Matching a set formation energy within a group of crystals that contain selenium

We search 11 crystals that contain selenium for a formation energy of -1.012 eV/atom, within 0.030 eV/atom. Each candidate needs its own calculation. These use PET-MAD-S 1.6 in UPET.

The table below lists the candidates with their known mean atomic mass.

```
candidate             mean atomic mass (u)
AlAuSeS (I2_12_12_1)                    84
Zn5TeSe2S2 (I4mm)                       68
ZnAu2GeTe2Se2 (P1)                     118
CdPbSe2 (P3m1)                         119
IrSe2 (C2/m)                           117
Cd4TeSe2S (Cm)                          96
Mg5Te3Se2 (R3m)                         66
Y2GaInSe6 (P-3m1)                       84
Be3Cd4Te6Se (Cm)                        94
Mg3Zn4Cd2Se9 (Cm)                       71
KPt2Se3 (R-3m)                         111
```

The choice is guided by earlier results for crystals that contain selenium. In those, the mean atomic mass and the formation energy mostly increase together. A higher mean atomic mass therefore points to a higher formation energy.

We begin with AlAuSeS, which gives -0.646 eV/atom.

This is too high. So we pick a crystal with a lower mean atomic mass: Mg5Te3Se2, with 66 u. It gives -1.216 eV/atom.

A linear estimate from the last two results points to a mean atomic mass near 72 u. The closest remaining candidate is Mg3Zn4Cd2Se9 (71 u). The result is -1.039 eV/atom.

The result is close enough to the target. This crystal is the answer.